The question for AlGa2As2P (P3m1) is at which biaxial strain in the (11-20) plane its effective electron mass reaches 0.352 mₑ, within 0.010 mₑ. I am answering it with PBEsol calculations in VASP 6.6.1. My runs are restricted to -1.5, 0, +0.75 and +1.5 %.

At 0 % I get 0.069 mₑ. The value is too low so far. With only one point the direction is unknown, so next I calculated at +1.5 % and got 0.059 mₑ. The last step went the wrong way, so I went to -1.5 % on the other side. It gives 0.351 mₑ. This is within the tolerance, so I stopped the search after three runs.